For Mo (bcc), which share of Mo replaced by Fe brings the volume per atom to 14.891 Å³? We accept a result within 0.200 Å³. Calculations are done with PBE, using Quantum ESPRESSO 7.5. The setting is limited to a fixed set. It can take 0, 25, 50, 75 and 100 %, and nothing in between.

The search begins at 100 %, where the value is 11.457 Å³. As the first run was made at an end of the range and fell short, there is just one direction left to explore. Trying 75 % gives 12.525 Å³. A straight line through the last two runs reaches the target at about 20 %. The nearest available setting is 25 %. It gives 14.832 Å³. This meets the target of 14.891 Å³. The search took three runs.